Calculations with PBE+D3(BJ) in VASP 6.6.1 were used to locate the pressure at which the lattice parameter a of W2Mo2Se5S3 (P3m1) came to 3.1720 Å, within 0.0040 Å. Only the settings 0, 2, 4, 6 and 8 GPa were available for the calculations.

The starting point was 8 GPa, with a result of 3.1587 Å. It is known that pressure usually shortens the lattice parameters. As the current value was too low, 6 GPa was tried next and yielded 3.1745 Å. This met the target of 3.1720 Å within the tolerance, completing the search after two runs.